The aim is to find the biaxial strain in the (001) plane at which the density of GaInP2 (Pmn2_1) reaches 4.39 g/cm³, to within 0.01 g/cm³. This is determined from calculations with PBE in the unnamed plane-wave code. The settings open to calculation are limited to -2.25, -1.5, -0.75 and 0 %.

The initial calculation, at 0 %, returns 4.35 g/cm³. At this stage the result is too low. It is known that stretching a crystal usually lowers its density, so the search moved to -1.5 %, which gave 4.42 g/cm³. A linear estimate from the last two runs puts the target at roughly -0.86 %. The closest setting available is -0.75 %, and it gives 4.39 g/cm³. This lies within the tolerance, so the search ends here.